The question is which of 12 crystals of space group P2_1/m that contain sulfur has a volume per atom of 24.276 Å³, within 0.300 Å³. The volume per atom is calculated with rev-vdW-DF2 in Quantum ESPRESSO, one candidate at a time. The table below gives the known mean atomic mass of every candidate.

```
candidate  mean atomic mass (u)
Sn2SeS                       87
GeSnSeS                      76
Ge4Te2SeS                    82
Pb3SO6                       75
PbCSNCl                      60
Ge2SeS                       64
Sn2SeS3                      69
AgCSN                        41
Sn3S2                        84
HfS3                         69
BaCSNCl                      46
HfS2                         81
```

For crystals of space group P2_1/m that contain sulfur, earlier calculations indicate that the volume per atom is mostly larger where the mean atomic mass is higher. The search made use of this.

1. The first candidate is PbCSNCl, whose volume per atom comes out as 20.684 Å³.
2. Too low a value calls for a higher mean atomic mass, so GeSnSeS, with 76 u, follows and gives 24.187 Å³.

This crystal is therefore the one that was sought, and the search ended there.